In this protocol the band gap of 10 crystals that contain gallium is calculated one crystal after the other with PBE0 in the unnamed code until one of them reaches 1.9 eV within 0.1 eV. The structures used here were not relaxed in the present calculations but had previously been relaxed with r2SCAN. For every candidate the mean atomic mass is known in advance, and it is given in the table below.

| candidate | mean atomic mass (u) |
|---|---|
| GaInCu2Te4 (I-4) | 102.75 |
| NbGa2SbO8 (Cm) | 40.18 |
| Ga5AsP3N (Imm2) | 53.05 |
| AlGaSbP (I-4m2) | 62.36 |
| AlGaSbP (Pmm2) | 62.36 |
| GaInCu2O4 (C2/m) | 46.95 |
| Sc4AlGaN6 (C2/m) | 30.05 |
| YSc2Ga2N5 (Imm2) | 38.83 |
| Sc3GaN4 (P4/mmm) | 32.58 |
| GaInP2 (P3m1) | 61.62 |

For crystals that contain gallium, earlier results indicate that a higher mean atomic mass mostly comes with a smaller band gap, so the next candidate is picked accordingly. We begin with YSc2Ga2N5, and the calculation gives 2.6 eV. This is too high, so the next candidate should have a higher mean atomic mass. We choose Ga5AsP3N, whose mean atomic mass is 53.05 u, and obtain 1.9 eV. After two runs, Ga5AsP3N is found to meet the target of 1.9 eV, with a value of 1.9 eV.